Candidates: 8 crystals that contain aluminium. Target: a maximum zone-centre phonon frequency without LO shift of 742 cm⁻¹, within 20 cm⁻¹. Method r2SCAN+D3(BJ)-ATM, code unnamed, one candidate per run. The table lists the volume per atom of every candidate, taken from earlier calculations.

| candidate | structure | volume per atom (Å³) |
|---|---|---|
| AlP | wurtzite | 20.4 |
| Al4B4As3PN4 | P-6m2 | 15.6 |
| AlGaO3 | C2/m | 10.0 |
| Al2InP2N | P3m1 | 18.4 |
| Al3AsP2 | Imm2 | 21.1 |
| AlAs | wurtzite | 22.6 |
| AlGaSe5 | I-4 | 24.5 |
| LaYAl2O6 | P4/mmm | 10.4 |

Among crystals that contain aluminium, a larger volume per atom mostly goes with a lower maximum zone-centre phonon frequency without LO shift, according to earlier results. The search uses this.

Run 1 is AlAs. Its maximum zone-centre phonon frequency without LO shift is 369 cm⁻¹.

To bring the value up, Al4B4As3PN4 is taken next, with a smaller volume per atom of 15.6 Å³. It gives 1021 cm⁻¹.

A linear estimate from the last two results gives a volume per atom of about 18.6 Å³. The closest remaining candidate is Al2InP2N (18.4 Å³), which yields 548 cm⁻¹.

Outcome: none. Interval for the volume per atom, from the results and the search rule: 15.6 Å³ to 18.4 Å³. Untried candidates in that interval: none. Closest result: Al2InP2N, 548 cm⁻¹.